Finding a target band gap among crystals of space group I4/mcm

Sought here is a crystal among 14 crystals of space group I4/mcm with a band gap of 2.3 eV, within 0.2 eV. Values come from PBEsol in CP2K 2026.2, one candidate at a time. The formation energy of each candidate is known from earlier calculations, as listed below.

```
candidate  formation energy (eV/atom)
KHBr2                           -1.24
YAlO3                           -3.40
Al5Rh                           -0.43
NaInTe2                         -0.54
LuAlO3                          -3.29
LaAlO3                          -3.35
GaInS3                          -0.24
CaTiO3                          -3.26
KHCl2                           -1.40
ScAlO3                          -3.17
Hf2Si                           -0.82
SrZrO3                          -3.38
GaInSe3                         -0.08
KSn2Br5                         -1.22
```

Among crystals of space group I4/mcm, earlier results show that a higher formation energy mostly goes with a smaller band gap, and the choice follows this.

1. A first calculation, for LuAlO3, returns 3.9 eV.
2. Above target, so the search moves to a higher formation energy: KHCl2 at -1.40 eV/atom gives 5.4 eV.
3. Contrary to the rule of thumb, KHCl2 takes the result away from the target, showing that formation energy is not the whole story. Searching continues. With the value too high, GaInS3 is tried next for its higher formation energy of -0.24 eV/atom. Result: 0.0 eV.
4. Drawing a straight line through the last two points suggests a formation energy of roughly -0.73 eV/atom, so Hf2Si (-0.82 eV/atom) is next. It gives 0.0 eV.
5. That is too low, so a crystal with a lower formation energy is next: KHBr2, whose formation energy is -1.24 eV/atom. It gives 4.4 eV.
6. Linear estimate: a formation energy near -1.04 eV/atom. The closest remaining candidate is KSn2Br5 at -1.22 eV/atom, which yields 2.2 eV.

With a result matching 2.3 eV, this crystal is the one looked for. It took six runs.